Finding the pressure that gives P3N5 (Imm2) the required density

The question is at which pressure the density of P3N5 (Imm2) reaches 3.632 g/cm³, within 0.009 g/cm³. We answer it with PET-OMat-S calculations in UPET. For this question, the choice is limited to 0, 2, 4 and 6 GPa, since those are the only settings at which runs are possible.

The first run, at 0 GPa, gives 3.496 g/cm³. At this point the result is too low. It is known that pressure raises the density. Following that, the next run uses 2 GPa, and the value there is 3.569 g/cm³. The last two runs suggest, by a straight line, a setting of about 3.7 GPa. At 4 GPa, the closest available, the result is 3.626 g/cm³. That meets the target within the tolerance, which ends the search after three runs.